On the thickness of a hydrogen-capped film with (10-10) faces required for a given electron affinity of SiC (wurtzite)

This section seeks the thickness of a hydrogen-capped film with (10-10) faces that brings the electron affinity of SiC (wurtzite) to 1.592 eV within 0.030 eV, using a series of HSE06@PBE calculations in GPAW 26.7.0. These calculations start from structures that had already been relaxed with PBE. The set of settings at which calculations were possible is limited to 5.4, 8, 10.7 and 13.4 Å.

The starting point is 10.7 Å, for which the calculation returns 1.784 eV. This value is too high. Since a single run does not indicate in which direction to proceed, a second calculation is made at 13.4 Å, which yields 1.901 eV.

As the last step led away from the target, the next setting, 5.4 Å, is chosen on the other side. It gives 1.205 eV. Since the results at 5.4 Å and 10.7 Å bracket the target, a run is made at 8 Å, which lies between them. The value obtained is 1.583 eV. With this result inside the tolerance, the search is complete after four runs.